We want the biaxial strain in the (110) plane at which the density of CsBr (CsCl type) comes to 4.69 g/cm³, give or take 0.01 g/cm³. Calculations with PBEsol in VASP should tell us. The choice is restricted to the settings we can actually run, which are -2.4, -1.2, 0, +1.2 and +2.4 %.

At 0 %, the first result is 4.61 g/cm³.

So far the result is too low. We know that stretching a crystal usually lowers its density, so that points to -2.4 % as the next setting. It gives 4.76 g/cm³.

A linear estimate from the last two points puts the target near -1.3 %, so we run the closest setting, -1.2 %, and get 4.69 g/cm³.

That is inside the tolerance, so the search stops here after three runs.